At which biaxial strain in its plane does the film height of Hf4TiSe10 (single layer) come to 3.18 Å, within 0.01 Å? Calculations with r2SCAN in VASP answer the question. For this question, the data set offers runs at -1, 0, +1 and +2 % and nowhere else.

At +2 %, the first calculation yields 3.08 Å. A value that is too low at the outermost setting leaves only one direction open. The search therefore tries +1 % next and obtains 3.12 Å. That step points the right way but falls short, so we go further, to 0 %, which yields 3.15 Å. A straight line through the last two runs reaches the target at about -1.0 %. The nearest available setting is -1 %, which gives 3.19 Å. This value falls within the tolerance of the target, so the search ends here after four runs.